Screening crystals that contain zinc by band gap

Using HSE03 in VASP 6.6.1, I calculated the band gap for one candidate at a time, to find which of 9 crystals that contain zinc reaches 2.3 eV within 0.1 eV. The structures were not relaxed in these calculations but had been relaxed with PBEsol before. The known values of mean atomic mass for the candidates are these:

<table>
<tr><th>candidate</th><th>structure</th><th>mean atomic mass (u)</th></tr>
<tr><td>TiZnGaIr</td><td>F-43m</td><td>93.8</td></tr>
<tr><td>ZnCdHg2S4</td><td>P3m1</td><td>88.4</td></tr>
<tr><td>ZnSnPbCl6</td><td>P312</td><td>67.1</td></tr>
<tr><td>ZnHgSe2</td><td>P3m1</td><td>106.0</td></tr>
<tr><td>LiZnN</td><td>half-Heusler</td><td>28.8</td></tr>
<tr><td>ZnBe6CdO8</td><td>Imm2</td><td>22.5</td></tr>
<tr><td>K4ZnAsP</td><td>R3m</td><td>46.8</td></tr>
<tr><td>ZnCdTeSe</td><td>R3m</td><td>96.1</td></tr>
<tr><td>ZnCu2SiSe4</td><td>I-42m</td><td>67.1</td></tr>
</table>

In earlier results for crystals that contain zinc, the mean atomic masses and band gaps mostly move in opposite directions, a higher mean atomic mass going with a smaller band gap. I used this when choosing among the candidates.

The first calculation, for ZnCdHg2S4, gave 1.2 eV. The result being too low, the next candidate was ZnSnPbCl6, which has a lower mean atomic mass (67.1 u). It gave 2.3 eV. This crystal is therefore the one sought, found after two runs.